For WPb3O6 (Fm-3m), the band gap depends on the pressure. This search finds the pressure that gives a band gap of 0.81 eV, within 0.02 eV. The calculations are done with HSE03 in VASP 6.6.1. The calculations start from structures that had already been relaxed with r2SCAN. Runs are possible only at the following settings: 0, 1.5, 3 and 6 GPa.

At 0 GPa, the first run gives 0.90 eV. With 3 GPa, the second run gives 0.72 eV. It is chosen because the first run, made at the end of the range, gave a value that is too high. Only one side of the range was left to search. The last two results define a straight line. This line meets the target at about 1.5 GPa. The next run uses the nearest setting, 1.5 GPa, and gives 0.81 eV. This meets the tolerance. The workflow ends the search.

The runs described above are listed below in chronological order.

| pressure (GPa) | band gap (eV) |
|---|---|
| 0 | 0.90 |
| 3 | 0.72 |
| 1.5 | 0.81 |